This section determines the thickness of a film with (110) faces that brings the minimum direct gap of GaAs (zinc blende) to 1.73 eV, to within 0.05 eV, using PBE as implemented in Quantum ESPRESSO 7.5. Calculations are available only at the settings 4.1, 8.2, 12.2 and 16.3 Å.

The first run, at 12.2 Å, gives 0.87 eV.

The first result falls short of the target. To learn which way the value changes, a second run is made at 4.1 Å, and it yields 1.73 eV. With 1.73 eV at 4.1 Å, the target of 1.73 eV is reached, and the search is complete after two runs.